We ask at which share of Nb replaced by Ta the lattice parameter c of NbN (I4_1md) reaches 10.2416 Å, within 0.0020 Å, and answer this with AM05 calculations in SIESTA. It should be kept in mind that the calculations were restricted to 0, 25, 50, 75 and 100 %.

Starting at 0 %, the result is 10.2459 Å. A value that is too high at the very end of the range leaves only one direction open. The search accordingly moves to 25 %, where the result is 10.2336 Å. No available setting meets the target of 10.2416 Å within the tolerance. The results for the neighbouring settings 0 % and 25 % bracket it, but both miss. Of the two, 0 % comes closest, giving 10.2459 Å, and linear interpolation places the target at roughly 9 %.